## Biaxial strain in the (11-20) plane as a route to a target volume per atom in MnZnSe2 (P3m1)

Calculations with PBEsol in GPAW 26.7.0 are used to find at which biaxial strain in the (11-20) plane the volume per atom of MnZnSe2 (P3m1) comes to 23.314 Å³, within 0.020 Å³. Runs could be performed at -2.4, -1.6, -0.8 and 0 % and at no other settings.

The search begins at 0 %, which gives 23.489 Å³. The value so far was too high. Since stretching a crystal usually gives it more volume, the next run moved to -1.6 %, which gave 23.167 Å³. By a linear estimate from the last two runs, the target lies at about -0.87 %. At -0.8 %, the nearest setting available, the value is 23.324 Å³. Since this is within the tolerance of the target value, the search was complete after three runs.

Below, each of the runs described in this section is listed in the order in which it was made.

```
strain (%),volume per atom (Å³)
0,23.489
-1.6,23.167
-0.8,23.324
```